Finding the biaxial strain in the (10-10) plane at which GaSb (wurtzite) reaches a chosen minimum optical phonon frequency

We wish to determine the biaxial strain in the (10-10) plane that brings the minimum optical phonon frequency of GaSb (wurtzite) to 28.06 cm⁻¹, to within 0.60 cm⁻¹. The calculations are made in SIESTA 5.4.2 with PBEsol. The calculations can be carried out only at the following settings: -3, -2, -1 and 0 %.

A first calculation is made at -1 %. The result is 32.04 cm⁻¹. So far the result is too high. To find out which direction lowers it, we try 0 % and obtain 37.14 cm⁻¹. A straight line through the last two results reaches the target at about -1.8 %. The nearest available setting is -2 %, which gives 27.81 cm⁻¹. This is within the tolerance of the target, so the search ends here after three runs.